# Finding the strain along [010] under uniaxial stress that sets the density of Co7Ru (Amm2)

The task is to find the strain along [010] under uniaxial stress at which Co7Ru (Amm2) has a density of 9.290 g/cm³, within 0.009 g/cm³. Each trial is a SevenNet-l3i5 calculation in SevenNet 0.13.0. We are restricted to the settings -1, 0, +1 and +2 %, since runs are possible at these and at no others.

The opening run is made at 0 %, and it returns 9.354 g/cm³. It is known that stretching a crystal usually lowers its density. With the present result too high, that points us towards +1 %, and the calculation there gives 9.294 g/cm³. That result is close enough to the target of 9.290 g/cm³, and the search ends after two runs.